For MoB (I4_1/amd), we searched for the strain along [110] under uniaxial stress at which the mean nearest-neighbour distance equals 2.0838 Å to within 0.0002 Å, using PBEsol as implemented in VASP. Runs could be performed only at -1, 0, +1 and +2 %.

The search begins at −1 %, with a result of 2.0712 Å.

At this point the value is too low. It is known that stretching a crystal usually moves its atoms apart. Following this, we chose 0 %, which gives 2.0837 Å.

The result falls within the tolerance, which completes the search after two runs.